### Search for a chosen formation energy among crystals of space group P3m1

Which of 9 crystals of space group P3m1 has a formation energy of −0.3700 eV/atom, within 0.0300 eV/atom? The formation energy is calculated for one candidate at a time, with PBE+D3(BJ) in GPAW. For each candidate, the volume per atom was calculated earlier. These values appear below.

| candidate | volume per atom (Å³) |
|---|---|
| NbW3Se4S4 | 18.836 |
| Al2Ag2Se3S | 23.717 |
| Ga2Cu2Se3S | 20.493 |
| BaGeAs2 | 33.041 |
| ZrNb4TeSe9 | 21.609 |
| VMoTeS3 | 18.271 |
| TiTaSe2S2 | 19.979 |
| W3MoSe6S2 | 19.131 |
| Mo4SeS7 | 17.540 |

Earlier results for crystals of space group P3m1 show that those with a larger volume per atom mostly have a higher formation energy. This trend guided the choice of candidates.

1. W3MoSe6S2 is calculated first. Its formation energy comes out as −0.6868 eV/atom.
2. This falls short of the target. Al2Ag2Se3S is chosen next, since its volume per atom of 23.717 Å³ is larger. The result is −0.3814 eV/atom.

The crystal meets the condition. The search took two runs.